# Locating the target band gap in a screen of crystals that contain aluminium

The task is to find, among 11 crystals that contain aluminium, one with a band gap of 1.525 eV within 0.070 eV. The band gap is calculated with PBE in VASP 6.6.1, candidate by candidate.

For each candidate, the formation energy from earlier calculations is listed below.

```
candidate	formation energy (eV/atom)
AlBP2 (P3m1)	-0.218
AlGa5Sb3P3 (P3m1)	-0.224
Al8AsP7 (Cm)	-0.610
La2LuAlO6 (Cm)	-3.284
Al5GaP6 (Cm)	-0.590
Al4Ga4AsN7 (Pm)	-0.647
NbAlC2 (P3m1)	-0.023
Al4B4Sb5As3 (P3m1)	0.166
AlInB2N4 (P-4m2)	-0.434
AlIn3As2N2 (R3m)	0.029
ScAl2InCd2O8 (Pm)	-2.212
```

The choice is guided by earlier results for crystals that contain aluminium: there, a higher formation energy mostly means a smaller band gap. Starting with AlBP2, we obtain a band gap of 0.479 eV. The result is below the target, so the next candidate has a lower formation energy. Al4Ga4AsN7, at -0.647 eV/atom, gives 0.000 eV. With Al4Ga4AsN7, the value moved away from the target despite the guide, so formation energy does not account for everything. Further candidates follow. Since the value is too low, we pick ScAl2InCd2O8, whose formation energy is lower at -2.212 eV/atom. The result is 1.567 eV. This is the crystal that was looked for, and the search ends.